Our goal here is a lattice parameter c of 6.81 Å for MgTe (NiAs type), within 0.01 Å. We vary the share of Mg replaced by Zn and calculate each setting with r2SCAN in the unnamed plane-wave code. We can only run calculations at 0, 16.7, 50, 83.3 and 100 %, so those are the settings we have to work with.

Running first at 0 %, we get 6.87 Å. Starting at an end of the range, we get a value that is too high. That leaves one direction to search in. 16.7 % comes next and gives 6.81 Å. That falls inside the tolerance around the target, and we are done after two runs.